### Which thickness of a film with (11-20) faces gives GaAlN2 (P3m1) the mean nearest-neighbour distance we want?

At which thickness of a film with (11-20) faces does the mean nearest-neighbour distance of GaAlN2 (P3m1) reach 1.876 Å, to within 0.001 Å? Calculations with PBE in VASP can answer that. Runs are possible at 4.8, 6.3, 7.9 and 9.5 Å, and at no other settings.

The first run, at 4.8 Å, gives 1.852 Å. With the first run at a limit of the range and its value too low, the remaining candidates all lie on one side. Trying 6.3 Å next gives 1.853 Å. The direction was right but the distance was not, so 7.9 Å comes next, with a result of 1.871 Å. The last step went the right way but not far enough, so the next run goes further, to 9.5 Å. It gives 1.876 Å. Close enough: the search is complete.